Find the share of N replaced by C for which the mean nearest-neighbour distance of Mn3CuN (Pm-3m) is 2.0355 Å, to within 0.0020 Å. The mean nearest-neighbour distance comes from PBEsol calculations in Quantum ESPRESSO 7.5. The available settings are 0, 33.3, 66.7 and 100 %. There are no runs at any other setting.

Starting point: 33.3 %, which gives 2.0253 Å. That is too low, and one run does not tell us which way to go. So a second run at 100 %: it gives 2.0472 Å.

A linear estimate from the last two runs gives about 64 %. The closest available setting is 66.7 %, and it gives 2.0351 Å. That is within the tolerance, so the search stops here.

The table lists every run described above, in the order in which they were made.

| share replaced (%) | mean nearest-neighbour distance (Å) |
|---|---|
| 33.3 | 2.0253 |
| 100 | 2.0472 |
| 66.7 | 2.0351 |